The question taken up next concerns CoPdF4 (Cmmm): which biaxial strain in the (001) plane gives it a volume per atom of 13.317 Å³, to within 0.010 Å³? It is settled by calculations with CHGNet 0.3.0 in the chgnet package. Calculations are available at 0, +0.5, +1 and +1.5 % and at no other settings.

The search opens with a run at 0 %, which gives 13.242 Å³.

With the current result too low, the next step follows from the fact that stretching a crystal usually gives it more volume. That step is +0.5 %, and its value is 13.322 Å³.

Here the result agrees with the target of 13.317 Å³ to within the tolerance, and the search closes after two runs.